The task is to pick, from 12 crystals that contain sulfur, a crystal whose band gap is 1.10 eV, within 0.10 eV. The band gap is computed with LDA in ABINIT 10.8.3, one candidate after another. The atomic positions and cell shapes were taken from a prior PBEsol relaxation.

The table below lists the mean atomic mass of each candidate, which is known in advance.

```
candidate   structure  mean atomic mass (u)
Mg3Se2S          P3m1                 43.82
Na3ScIn2S6       C2/m                 44.66
Cd4Se3S         P-4m2                 89.83
Sn2SeS         P4/mmm                 87.11
Pb2SeS           P3m1                131.36
CaYAsS         P4/mmm                 58.99
KAg2PS4         I-42m                 51.76
Na3TaS4         P-43m                 47.27
Zn4Se3S         P-4m2                 66.31
PtS          P4_2/mmc                113.57
Li6HS2I            C2                 23.37
BaS         rock salt                 84.70
```

Earlier results show that, for crystals that contain sulfur, those with a higher mean atomic mass mostly have a smaller band gap. The choice of candidates follows this.

For the first calculation I took Cd4Se3S. The result is 0.42 eV. This is too low. Going to a lower mean atomic mass leads to CaYAsS, at 58.99 u, which gives 0.00 eV. Against the trend, CaYAsS ends up further from the target. That means the mean atomic mass does not account for everything. Since the result is too low, I moved to a crystal with a lower mean atomic mass, namely Mg3Se2S (43.82 u), which gives 2.44 eV. Drawing a straight line through the last two points, the target corresponds to a mean atomic mass near 52.15 u. The nearest remaining crystal is KAg2PS4 (51.76 u), which gives 1.07 eV. With this result the crystal counts as a match for 1.10 eV, and no further candidates need to be checked.